Our task is to find the biaxial strain in the (001) plane at which TiW (CsCl type) has a density of 12.43 g/cm³, within 0.01 g/cm³. Calculations with PET-OMAD-S, run in UPET, will answer it. We can carry out runs at -1, -0.5, 0, +0.5 and +1 % and at no other settings.

The first run, at 0 %, gives 12.41 g/cm³.

So far the value is too low. Physics gives a clear hint here: stretching a crystal usually lowers its density. Following that hint, we move to -0.5 % and obtain 12.44 g/cm³. The run at -0.5 %, with 12.44 g/cm³, meets the target, and we stop after two runs.